From 9 crystals that contain niobium, a crystal is to be identified whose volume per atom is 32.778 Å³, within 0.600 Å³. The volume per atom is obtained one candidate at a time from LDA calculations in SIESTA 5.4.2.

The candidates are listed below together with their known mean atomic mass.

```
candidate           structure  mean atomic mass (u)
Nb2Al3CuRu4              Amm2                 73.46
KNbSe3       cubic perovskite                 73.78
Ba2NbO4                I4/mmm                 61.65
Ba2YNbO6                Fm-3m                 55.25
Ta3NbO8                  P2/m                 63.65
Rb2NbSbO6               Fm-3m                 48.16
TiNb2Se6                  R-3                 78.61
NaNbAg2Te4              I-42m                105.25
ScNbSiGeO8              I-4m2                 30.55
```

Earlier results for crystals that contain niobium show that those with a higher mean atomic mass mostly have a larger volume per atom. This guides the choice of candidates.

Starting with Ba2NbO4, the calculated volume per atom is 15.402 Å³. Since the value is too low, a candidate with a higher mean atomic mass is chosen, namely NaNbAg2Te4 (105.25 u). The calculation gives 32.470 Å³. This crystal therefore satisfies the condition, and the search ends after two runs.